**Screening films that contain indium for a specified electron affinity**

Among 14 films that contain indium, we seek an electron affinity of 4.257 eV, allowing a deviation of 0.080 eV. Calculations with HSEsol in VASP proceed one candidate at a time. The geometries rest on PBE, with which we relax each crystal before the calculations reported here.

The following table gives, for every candidate, the band gap known from earlier calculations.

\begin{tabular}{lrrr}
\hline
candidate & crystal structure & film & band gap (eV) \\
\hline
InP(110) & zinc blende & 10.5 Å & 1.725 \\
GaInAs2(11-20) & R3m & 8.4 Å & 1.516 \\
GaInSb2(11-20) & R3m & 11.4 Å & 0.969 \\
InTe(100) & I4/mcm & 8.6 Å & 1.020 \\
YIn2N3(010) & Immm & 9.7 Å & 1.181 \\
ScInN2(11-20) & R-3m & 6.6 Å & 1.254 \\
InSb(110) & zinc blende & 7.0 Å & 0.825 \\
InN(11-20) & wurtzite & 5.4 Å & 1.170 \\
AlInCu2O4(11-20) & P-3m1 & 7.8 Å & 1.504 \\
GaIn2N3(100) & I-4m2 & 6.9 Å & 1.417 \\
InAs(110) & zinc blende & 13.1 Å & 1.034 \\
YScAlInN4(010) & Cm & 8.8 Å & 2.238 \\
InCuO2(11-20) & P6\_3/mmc & 8.4 Å & 1.427 \\
Sc2AlInN4(11-20) & P3m1 & 6.9 Å & 2.550 \\
\hline
\end{tabular}

The choice of the next candidate follows a trend seen in earlier results for films that contain indium: a larger band gap mostly comes with a smaller electron affinity.

We take YScAlInN4(010) first and obtain an electron affinity of 2.586 eV.

The value lies below the target. We therefore choose GaInSb2(11-20), with a smaller band gap of 0.969 eV, and obtain 3.998 eV.

This result is too low, so we turn to a crystal with a smaller band gap: InSb(110), whose band gap is 0.825 eV. It gives 4.217 eV.

This is the crystal the search looks for, and the search ends after three runs.